Finding the right density among crystals of space group I-4m2

Here we search 9 crystals of space group I-4m2 for a density of 3.4 g/cm³. The tolerance is 0.2 g/cm³. We calculate one candidate after the other with PBE in VASP.

We do not need to calculate the mean atomic mass. It is known for all candidates:

| candidate | mean atomic mass (u) |
|---|---|
| Zn5TeS4 | 58.27 |
| Hg5Te3Se2 | 154.37 |
| AlGa2N3 | 34.74 |
| Be4CdSe5 | 54.33 |
| MnNiSb | 78.46 |
| Sc2AlN3 | 26.49 |
| YTaO4 | 55.64 |
| CaFeCoSb2 | 79.68 |
| CsGaF4 | 46.44 |

Among crystals of space group I-4m2, a higher mean atomic mass mostly goes with a higher density, according to earlier results. That helps us pick the next candidate.

The first candidate is MnNiSb. Its density comes out as 7.5 g/cm³.

We are above the target. So we look for a lower mean atomic mass. Sc2AlN3, at 26.49 u, gives 3.3 g/cm³.

The search is over after two runs: this crystal is the one we were looking for.